For BaO2 (I4/mmm), the aim is to locate the thickness of a film with (001) faces at which the electron affinity equals 1.575 eV within 0.020 eV. The runs below were done with PW91 in SIESTA. Calculations for this entry are available only at 3.5, 6.9, 10.4 and 13.8 Å.

The opening run is made at 10.4 Å and comes out at 1.661 eV. Since the result is too high and one run cannot indicate the direction, 3.5 Å is tried next, with the result 1.242 eV. As the target sits between the results at 3.5 Å and 10.4 Å, the next calculation uses 6.9 Å from within that range, with the result 1.571 eV. This meets the target of 1.575 eV within the tolerance, and the search is complete.

All runs from the steps above are collected in the table below, kept in the order in which they were done.

| thickness (Å) | electron affinity (eV) |
|---|---|
| 10.4 | 1.661 |
| 3.5 | 1.242 |
| 6.9 | 1.571 |